The task is to find, among 13 tin-doped crystals, a crystal with a maximum gap near the Fermi level of 0.638 eV. The tolerance is 0.100 eV. The calculations use PBEsol in VASP 6.6.1, one candidate at a time.

Earlier calculations give the distance to the site's neighbours of each candidate. The table lists them.

| candidate | crystal structure | defect | mean distance to neighbours (Å) |
|---|---|---|---|
| Pb3O4 | P4_2/mbc | Sn-doped, cell of 28 atoms | 2.10 |
| AgSbO3 | Fd-3m | Sn-doped, cell of 40 atoms | 2.05 |
| SrTiO3 | I4/mcm | Sn-doped, cell of 40 atoms | 2.03 |
| Si3Ge3As2P4 | – | Sn-doped, sheet, cell of 36 atoms | 2.71 |
| GaBN2 | P3m1 | Sn-doped, cell of 48 atoms | 2.06 |
| KBiF6 | P4_2/mcm | Sn-doped, cell of 32 atoms | 1.99 |
| LiZnSb | half-Heusler | Sn-doped, cell of 24 atoms | 2.69 |
| GaAlN2 | Pmn2_1 | Sn-doped, cell of 32 atoms | 2.12 |
| Ga2O3 | R-3c | Sn-doped, cell of 40 atoms | 2.10 |
| BN | zinc blende | Sn-doped, cell of 54 atoms | 1.89 |
| Sc3InN4 | I4/mmm | Sn-doped, cell of 32 atoms | 2.24 |
| In2HgS4 | I4_1/amd | Sn-doped, cell of 28 atoms | 2.64 |
| Al4SbAs2P | P3m1 | Sn-doped, cell of 32 atoms | 2.59 |

We use a rule from earlier results for tin-doped crystals. In these crystals, the maximum gap near the Fermi level mostly falls as the distance to the site's neighbours rises. So a larger distance to the site's neighbours points to a smaller maximum gap near the Fermi level.

1. The search begins with Sn-doped SrTiO3, which gives 2.001 eV.
2. The result is too high. The search moves to a larger distance to the site's neighbours. The next candidate is Sn-doped Sc3InN4, at 2.24 Å. It yields 0.598 eV.

This value is close enough to 0.638 eV. The search is complete after two runs.